Tuning V2Mo2Se3S5 (P3m1) to a set mean nearest-neighbour distance through the strain along [1-100] under uniaxial stress

Question: at which strain along [1-100] under uniaxial stress does the mean nearest-neighbour distance of V2Mo2Se3S5 (P3m1) reach 2.4025 Å, within 0.0002 Å? Calculations with PBE+D3(BJ) in VASP answer it. Runs are available only at -1.6, -0.8, 0, +0.8 and +1.6 %.

Run 1 at 0 % gives 2.4016 Å.

The value is too low, and stretching a crystal usually moves its atoms apart. So +1.6 % comes next. It gives 2.4024 Å. This meets the target of 2.4025 Å. No further runs.